Biaxial strain in the (0001) plane required for a specified band gap in Ga2In2TeSe3 (P3m1)

For Ga2In2TeSe3 (P3m1), the biaxial strain in the (0001) plane is varied until the band gap equals 0.992 eV within 0.030 eV. Each run is an r2SCAN+D3(BJ) calculation in GPAW. The set of permitted settings is -2.4, -1.6, -0.8 and 0 %. Runs outside this set are not possible.

At 0 %, the first result is 0.665 eV. The extreme setting used first gave a value below the target, so the search continues on one side only, with -0.8 %. The result is 0.816 eV. By a linear estimate, the target lies at about -1.73 %. Running at the nearest available setting, -1.6 %, gives 0.984 eV. The target of 0.992 eV is met within tolerance, and the search stops here.